The search covers 12 crystals of space group I4/mmm, of which one with a basal-plane phonon-limited resistivity at 300 K of 13.42 μΩ cm, to within 0.90 μΩ cm, is required. Each candidate is calculated individually with r2SCAN in the unnamed code. The candidates, together with their Drude plasma energies from earlier calculations, are listed below.

```
candidate  Drude plasma energy (eV)
Pd3Pt                          6.75
W2Mo3                          7.79
SrCu2Ge2                       5.86
InNi2Cu                        6.05
AlCu3                          8.64
Pt2Sn                          7.62
ZrRu2Si2                       5.15
Ni3Sn                          5.16
ZrHf2C3                        3.34
V2Al                           4.13
ZrCo2Si2                       4.44
SrPd2Ge2                       5.43
```

For crystals of space group I4/mmm, earlier results suggest that a higher Drude plasma energy usually accompanies a lower basal-plane phonon-limited resistivity at 300 K, and the candidates are chosen with this in mind. The first calculation, for AlCu3, gives a basal-plane phonon-limited resistivity at 300 K of 4.30 μΩ cm. This result is too low, so a crystal with a lower Drude plasma energy is taken next: Pd3Pt, with a Drude plasma energy of 6.75 eV. It gives 12.67 μΩ cm. This crystal thus satisfies the criterion, and the search ends here.